Setting share of Bi replaced by As so that Ca4Bi2O (I4/mmm) has the wanted band gap

r2SCAN calculations in VASP 6.6.1 are used to find the share of Bi replaced by As at which Ca4Bi2O (I4/mmm) has a band gap of 1.53 eV, to within 0.02 eV. The available settings are 0, 25, 50, 75 and 100 %, and no runs can be made at other values.

At 50 % the calculation gives 1.36 eV.

Below target. To find the direction, a second run at 25 %: 1.35 eV.

The step went the wrong way, so the next run is at 75 %. Result: 1.54 eV.

That is near enough to 1.53 eV, so the search ends after three runs.

An interpolation between runs gives about 73.6 % for exactly 1.53 eV.

The table gives every run in the order it was carried out.

| share replaced (%) | band gap (eV) |
|---|---|
| 50 | 1.36 |
| 25 | 1.35 |
| 75 | 1.54 |